Which of 10 point defects in crystals that contain selenium has a change in volume per atom of 2.6 %, within 0.2 %? This was determined by calculating the change in volume per atom of one candidate at a time in GPAW with PBE+D3(BJ).

From earlier calculations, distance to the site's neighbours is available for every candidate and is given in the table below.

```json
[
  {"candidate": "Mo2Se3S", "crystal structure": "P-6m2", "defect": "Sb-doped, cell of 36 atoms", "mean distance to neighbours (Å)": 2.657},
  {"candidate": "GaInSe2", "crystal structure": "P6_3mc", "defect": "25% Br, −1.5% biaxial strain in the (0001) plane", "mean distance to neighbours (Å)": 2.783},
  {"candidate": "TiSeS", "crystal structure": "P-3m1", "defect": "Cl-doped, cell of 24 atoms", "mean distance to neighbours (Å)": 2.524},
  {"candidate": "PtSnSe2S2", "crystal structure": "Pm", "defect": "P-doped, cell of 24 atoms", "mean distance to neighbours (Å)": 2.517},
  {"candidate": "ZrHfTeSe3", "crystal structure": "Pm", "defect": "In-doped, cell of 24 atoms", "mean distance to neighbours (Å)": 2.804},
  {"candidate": "GaInTeSe", "crystal structure": "P-6m2", "defect": "25% Si", "mean distance to neighbours (Å)": 2.564},
  {"candidate": "Sn3Se5S", "crystal structure": "P3m1", "defect": "I-doped, cell of 36 atoms", "mean distance to neighbours (Å)": 3.050},
  {"candidate": "ZrSnSe2S2", "crystal structure": "P3m1", "defect": "Br-doped, cell of 24 atoms", "mean distance to neighbours (Å)": 2.875},
  {"candidate": "WMoSe4", "crystal structure": "P-3m1", "defect": "25% Sb", "mean distance to neighbours (Å)": 2.815},
  {"candidate": "Ti2TeSe2S", "crystal structure": "P-3m1", "defect": "25% P", "mean distance to neighbours (Å)": 2.386}
]
```

Among point defects in crystals that contain selenium, distance to the site's neighbours and change in volume per atom mostly rise together according to earlier results. This trend was used to pick the next candidate.

The search begins with Br-doped ZrSnSe2S2. Its change in volume per atom comes out as 2.2 %. To bring the result up, I-doped Sn3Se5S was tried, having a larger distance to the site's neighbours of 3.050 Å. It gives 2.7 %. With the target of 2.6 % matched within tolerance, the search ends at this crystal after two runs.